The goal is an effective electron mass of 0.36 mₑ, within 0.02 mₑ, among 10 crystals that contain oxygen. The candidates are calculated one by one with optB88-vdW in SIESTA 5.4.2. Before these calculations, all structures were relaxed with PBEsol. The table below collects the minimum direct gap for every candidate, taken from earlier calculations.

| candidate | structure | minimum direct gap (eV) |
|---|---|---|
| BaSr2Sn3O9 | P4/mmm | 1.58 |
| Ba2In2O5 | Ima2 | 1.04 |
| AlGa2InO6 | Cm | 2.00 |
| ZrHf2Pb3O9 | P4mm | 2.70 |
| ZrSn2PbO6 | Fm-3m | 1.86 |
| Li2TaNbO6 | R-3 | 2.97 |
| Sr2ZrSnO6 | I4/m | 4.01 |
| K2BiPCO7 | P2_1/m | 3.98 |
| La2ZnSiO6 | P4/mmm | 1.71 |
| AlGaIn2O6 | R3 | 2.27 |

Earlier results for crystals that contain oxygen show that those with a larger minimum direct gap mostly have a larger effective electron mass, and this guides which candidate to try next.

A first calculation for K2BiPCO7 gives an effective electron mass of 1.06 mₑ. That is too high, so a crystal with a smaller minimum direct gap is next: BaSr2Sn3O9, whose minimum direct gap is 1.58 eV. It gives 0.17 mₑ. From a straight line through the previous two points, the target should correspond to a minimum direct gap near 2.09 eV. AlGa2InO6, with 2.00 eV, is the closest candidate left and comes out at 0.25 mₑ. Drawing a straight line through the two latest results suggests a minimum direct gap of roughly 2.58 eV. The closest remaining crystal is ZrHf2Pb3O9, at 2.70 eV, which yields 0.33 mₑ. The linear estimate from the last two results is a minimum direct gap of about 2.96 eV, so we take Li2TaNbO6, whose minimum direct gap of 2.97 eV is nearest among those left. It gives 0.60 mₑ. The search is closed without a match. In the course of five runs, the computed results and the search rule together indicated that the crystal we want should have a minimum direct gap between 2.70 eV and 2.97 eV, yet none of the candidates still left to try has a minimum direct gap in that span. The closest we came was with ZrHf2Pb3O9, at 0.33 mₑ.